### What biaxial strain in the (010) plane gives BeCd2HgTe4 (Pm) the wanted mean nearest-neighbour distance

For BeCd2HgTe4 (Pm) I look for the biaxial strain in the (010) plane that brings the mean nearest-neighbour distance to 2.626 Å, give or take 0.002 Å, using PET-MAD-S 1.6 in UPET. Runs are possible at -1.5, -0.75, 0, +0.75 and +1.5 % only, so I have to work with those points.

Starting point: 0 %, giving 2.643 Å. The last result is too high, and stretching a crystal usually moves its atoms apart. I therefore chose −1.5 % as the next setting. Result: 2.627 Å. Close enough to 2.626 Å. I stop the search after two runs.